Selection of a crystal from crystals of space group P-4m2 by its transverse speed of sound

Target: a transverse speed of sound of 1.804 km/s, within 0.100 km/s. Candidates: 13 crystals of space group P-4m2. Each is calculated in turn with r2SCAN in VASP. For each candidate, the mean nearest-neighbour distance was calculated earlier. The table below collects these values.

```
candidate,mean nearest-neighbour distance (Å)
CdHgS2,2.554
In4Sb3As,2.777
GeSiC2,1.915
GeSnPb2,2.810
Mg2TeSe,2.647
Si7Sn,2.394
Gd2O3,2.302
TlCuSe2,2.493
CsKCdSe2,3.037
Al2GaInN4,1.940
GaAgSe2,2.488
GaAgTe2,2.690
Ge3Sn,2.531
```

Among crystals of space group P-4m2, a larger mean nearest-neighbour distance mostly goes with a lower transverse speed of sound. Earlier results show this. The search uses it as a guide.

TlCuSe2 is calculated first. It gives 1.649 km/s.

Too low. The next pick is GaAgSe2, whose mean nearest-neighbour distance is smaller, at 2.488 Å. It gives 1.808 km/s.

The tolerance is met. This crystal is the result of the search.